Candidates from 10 crystals that contain sulfur are calculated one by one with PBE in GPAW until one has a bulk modulus of 53 GPa within 2 GPa.

Values of volume per atom for all candidates, taken from earlier calculations, are as follows.

| candidate | structure | volume per atom (Å³) |
|---|---|---|
| HfTl2As2S6 | P-3 | 26.69 |
| Hg2SeS | P3m1 | 28.94 |
| ZnIn4HgS8 | F-43m | 23.07 |
| GeS | rock salt | 19.94 |
| ZnS | wurtzite | 20.15 |
| LaYS3 | P3m1 | 25.15 |
| Si2SeS3 | C2 | 24.23 |
| Al2CS | P3m1 | 15.79 |
| MgZnSeS | R3m | 23.33 |
| Si2TeS3 | C2 | 26.50 |

Among crystals that contain sulfur, a larger volume per atom has mostly gone with a lower bulk modulus in earlier results. The choice is guided by this.

1. First, Si2TeS3 is calculated, giving 22 GPa.
2. Too low. The next candidate has a smaller volume per atom: ZnS, at 20.15 Å³, gives 70 GPa.
3. The straight line through the last two results reaches the target near a volume per atom of 22.40 Å³. The nearest candidate left is ZnIn4HgS8 (23.07 Å³), with 66 GPa.
4. Being too high, the result calls for a larger volume per atom. Si2SeS3, with 24.23 Å³, gives 23 GPa.
5. A straight line through the last two results puts the target at a volume per atom of about 23.42 Å³. Of those left, MgZnSeS (23.33 Å³) comes nearest and gives 56 GPa.

Based on the results so far and the search rule, the wanted crystal should have a volume per atom between 23.33 Å³ and 24.23 Å³, but none of the untried candidates falls in this range. The closest result was that of MgZnSeS, 56 GPa.